The question here is which of the 9 crystals of space group I-42m comes to a heat capacity at 300 K of 25.2 J/(K·mol of atoms), to within 0.1 J/(K·mol of atoms). Calculations are done one candidate at a time, with PET-OMAD-S in UPET. The mean atomic mass of each candidate is already known and is listed below.

\begin{tabular}{lr}
\hline
candidate & mean atomic mass (u) \\
\hline
K2HgSnTe4 & 113.49 \\
AlIn3Sb4 & 107.31 \\
Al3InP4 & 39.96 \\
In4SbP3 & 84.25 \\
Cs2HgSnTe4 & 136.94 \\
Cu2HgSiTe4 & 108.27 \\
ZnCu2GeS4 & 49.17 \\
GaAl3As4 & 56.29 \\
Rb2HgSnTe4 & 125.08 \\
\hline
\end{tabular}

For crystals of space group I-42m, earlier results link a higher mean atomic mass to a higher heat capacity at 300 K in most cases, so candidates were chosen with this in mind.

The first candidate is Cu2HgSiTe4, with a heat capacity at 300 K of 23.9 J/(K·mol of atoms).

Too low. Moving to a higher mean atomic mass, the search takes Cs2HgSnTe4, at 136.94 u, which returns 25.9 J/(K·mol of atoms).

Taking the last two results as points on a straight line places the target at a mean atomic mass near 126.91 u. With 125.08 u, Rb2HgSnTe4 is the nearest remaining candidate. It gives 25.5 J/(K·mol of atoms).

Draw a straight line through the last two results. It reaches the target near a mean atomic mass of 116.18 u. The closest remaining candidate is K2HgSnTe4 (113.49 u), and it gives 25.2 J/(K·mol of atoms).

That matches 25.2 J/(K·mol of atoms) closely enough, so the search stops after four runs.